This section searches for the share of Mo replaced by Ta that gives WMo (Ama2) a mean nearest-neighbour distance of 2.6084 Å, with a tolerance of 0.0030 Å. All runs use r2SCAN, as implemented in VASP 6.6.1. The available settings are limited to 0, 25, 50, 75 and 100 %.

We start at 50 %, which gives 2.6262 Å. The value is above the target. Since a single run gives no direction, a second run follows at 100 %, with 2.6538 Å. A linear estimate from the last two runs places the target near 18 %. The closest setting that can be run is 25 %, and it gives 2.6072 Å. With this result inside the tolerance, the search is complete after three runs.